I want to find, among 13 films with (110) faces, one with an ionisation energy of 9.064 eV, within 0.100 eV. I compute the candidates one after another with r2SCAN+rVV10 in the unnamed plane-wave code.

For each candidate the band gap is available from earlier calculations and is listed here.

| candidate | crystal structure | film | band gap (eV) |
|---|---|---|---|
| SiGeO4(110) | I4_1md | 4.3 Å | 3.96 |
| Si2N2O(110) | Cmc2_1 | 9.4 Å | 4.21 |
| Cu4SeO(110) | P-43m | 6.6 Å | 0.72 |
| LuVO4(110) | I4_1/amd | 10.0 Å | 3.05 |
| Mn2As2O7(110) | C2/m | 15.7 Å | 1.30 |
| MgO(110) | rock salt | 11.9 Å | 2.66 |
| YTaO4(110) | C2/c | 14.2 Å | 4.47 |
| AlN(110) | zinc blende | 4.6 Å | 2.04 |
| BP(110) | zinc blende | 11.3 Å | 0.46 |
| MgZnTe2(110) | I-42d | 6.7 Å | 2.28 |
| YPtSb(110) | half-Heusler | 4.6 Å | 0.18 |
| PbTe(110) | rock salt | 9.0 Å | 1.13 |
| SrGeF6(110) | Fm-3m | 8.9 Å | 5.52 |

Guide for the search: among films with (110) faces, earlier results show that a larger band gap mostly comes with a higher ionisation energy.

The first candidate is BP(110), which gives 5.765 eV.

Since the result falls short of the target, I choose SiGeO4(110), with a larger band gap of 3.96 eV. It yields 9.078 eV.

The result is close enough to 9.064 eV, so this crystal is my answer.